The minimum direct gap of LiNbO3 (R3c) should come to 3.248 eV, within 0.005 eV. The biaxial strain in the (0001) plane that achieves this is sought with PBEsol in GPAW 26.7.0. All crystals were relaxed with LDA first. Runs are possible only at -3, -1.5, 0, +1.5 and +3 %.

The first run, at 0 %, gives 3.281 eV. Above target. A second run at +3 % is needed to see the direction, and it gives 3.203 eV. Drawing a straight line through the last two results puts the target at about +1.3 %. The run at +1.5 %, the nearest setting, gives 3.247 eV. That is within the tolerance of the target, so the search ends.